Selection of a crystal with a prescribed work function from films that contain gallium

Out of 9 films that contain gallium, the search looks for one with a work function of 4.9 eV ± 0.1 eV. Each candidate is calculated in turn with PBE in GPAW. Each candidate's mean nearest-neighbour distance has already been calculated. The values are given in the table below.

```
candidate	crystal structure	film	mean nearest-neighbour distance (Å)
ZnGa4PtGe4(010)	–	12 Å, Ge at the surface	2.62
AlGaCo2(110)	P4/mmm	10.1 Å	2.45
GaAg2(10-10)	P-62m	13.6 Å	2.74
GaIr(110)	CsCl type	10.8 Å	2.59
Li6AlGa2In(11-20)	–	9 Å, Al at the surface	2.72
YGa2(11-20)	–	8 Å, Ga at the surface	2.73
Hf2Ga(101)	I4/mcm	6.2 Å	2.78
CaGa3Si(100)	I4mm	9.0 Å	2.68
V4GaS8(001)	F-43m	14.6 Å	2.31
```

In earlier results for films that contain gallium, the work function was mostly smaller when the mean nearest-neighbour distance was larger. This tendency is used to select among the candidates.

The first candidate is Li6AlGa2In(11-20), with a work function of 3.7 eV. Since the result is below target, V4GaS8(001) is chosen for its smaller mean nearest-neighbour distance of 2.31 Å. It gives 5.1 eV. As the result exceeds the target, the next candidate should have a larger mean nearest-neighbour distance. AlGaCo2(110), with 2.45 Å, yields 4.9 eV. As the result falls within the tolerance, this crystal is the one the search was for.